Searching crystals that contain cadmium for a chosen minimum direct gap

This search goes through 10 crystals that contain cadmium to find one with a minimum direct gap of 0.963 eV, within 0.070 eV. The minimum direct gap is calculated with PBEsol in Elk 10.4.9, one candidate at a time. Before these calculations, the crystal structures had been relaxed with r2SCAN. Before starting, here is the mean atomic mass of each candidate, which is already known.

| candidate | mean atomic mass (u) |
|---|---|
| Cd2SiSnP4 (I-4) | 62 |
| CsCdCl3 (cubic perovskite) | 70 |
| BeCdHgSe3 (P3m1) | 93 |
| CdSe (wurtzite) | 96 |
| CdTe (zinc blende) | 120 |
| NaCdCl3 (cubic perovskite) | 48 |
| CdHgSnSe3 (P3m1) | 111 |
| CdS (P6_3mc) | 72 |
| CdSe (zinc blende) | 96 |
| ZnCdTe2 (R3m) | 108 |

What do earlier results for crystals that contain cadmium tell us? Mostly, a higher mean atomic mass goes together with a smaller minimum direct gap, and we will let this guide the choice.

First on the list is CdTe, which gives a minimum direct gap of 0.551 eV.

This is too low, so a crystal with a lower mean atomic mass is taken next: ZnCdTe2, with 108 u. It gives 0.616 eV.

That falls short, so the next candidate is CdSe (wurtzite), with a lower mean atomic mass of 96 u. Its result is 0.476 eV.

This time the rule of thumb did not hold: CdSe (wurtzite) took us further from the target. Clearly the mean atomic mass is not the only factor, so we go on. Because the result is too low, we choose CdS, whose mean atomic mass of 72 u is lower. Its result is 0.989 eV.

Here we have found the crystal we wanted, after four runs.